# Biaxial strain in the (010) plane required for a target effective electron mass in La5YO9 (Cm)

The question addressed is at which biaxial strain in the (010) plane the effective electron mass of La5YO9 (Cm) comes to 1.345 mₑ, within 0.001 mₑ. It is answered with PBEsol calculations in VASP 6.6.1. Only the settings -3.6, -2.4, -1.2 and 0 % are available for runs.

At -3.6 %, a value of 1.259 mₑ is obtained in the first run.

The first run was made at one end of the available settings, and its value was too low. Only settings on one side remain, so -2.4 % was run next. It gave 1.323 mₑ.

The direction of the last step was correct, though not sufficient. At -1.2 %, further along, 1.345 mₑ is obtained.

This lies within the tolerance of the target, and the search is stopped here.